This entry determines the pressure at which MnCo2 (CdI2 type) attains a lattice parameter a of 2.398 Å, within a tolerance of 0.001 Å. The calculations use PET-OMAD-S and were run in UPET 0.3.1. Calculations can be performed only at the following settings: 0, 2.5, 5 and 7.5 GPa.

At 0 GPa, the starting point, the result is 2.412 Å.

The next run uses 5 GPa and gives 2.398 Å. This setting was chosen because the value so far was too high, and pressure usually shortens the lattice parameters.

This value lies within the tolerance, so no further runs are needed.